Which of 9 crystals that contain vanadium has a density of 3.21 g/cm³, within 0.20 g/cm³? We calculate the density with PBEsol in VASP 6.6.1, one candidate at a time. The table below gives the known mean atomic mass of each candidate.

```
candidate,structure,mean atomic mass (u)
VAl2Fe4W,P4/mmm,64.02
Ta2VSi6,C222,64.59
NaVS2,R-3m,34.51
Ta2V2CN,P3m1,81.63
V3BiSb,R-3m,96.71
Sr2VGaO6,P4/mmm,39.19
VCr5Si2,P-4m2,45.89
Cs2LiVO4,Cmc2_1,48.46
VSe,Cmcm,64.96
```

We can lean on earlier results for crystals that contain vanadium. In those, crystals with a higher mean atomic mass mostly had a higher density. The choice follows this trend. First candidate: Sr2VGaO6. Its density is 5.69 g/cm³. That is too high. So next we pick a crystal with a lower mean atomic mass: NaVS2, at 34.51 u. It gives 3.28 g/cm³. The search is over after two runs: this crystal is the one we were looking for.